The task is to pick out, from 12 crystals that contain germanium, one that has a shear modulus of 123 GPa within 2 GPa. We calculate the shear modulus for a single candidate at a time with MACE-MPA-0, run in MACE 0.3.16.

Before we start, it helps to look at what earlier calculations tell us. The following table gives the volume per atom for each candidate.

```
candidate,structure,volume per atom (Å³)
CdGeN2,I-42d,13.5
MnFe2NiGe2,P3m1,12.3
MgGe2SnO7,C2,12.6
Si11Ge,Cm,20.8
SiGe2SnO8,P2/m,10.0
LaTaGe2O6,C2/m,15.1
SiGePbC,I2_12_12_1,19.2
CoPt3Ge4,Pm,15.9
NiIrSiGe,Pmm2,13.5
NiPdPt2Si2Ge2,Pm,15.2
MgGeSbAs,P1,28.8
Ni2Si3Ge,Pn-3m,14.1
```

A helpful pattern comes from earlier results for crystals that contain germanium: when the volume per atom is larger, the shear modulus is mostly lower. We use this to decide where to look.

Our first choice is SiGePbC. Its shear modulus turns out to be 21 GPa. That falls short of the target, so we move to a smaller volume per atom and calculate SiGe2SnO8 (10.0 Å³). The result is 124 GPa. With this result we have found the crystal we were after, and no further calculations are needed. In total, the search for 123 GPa took two runs.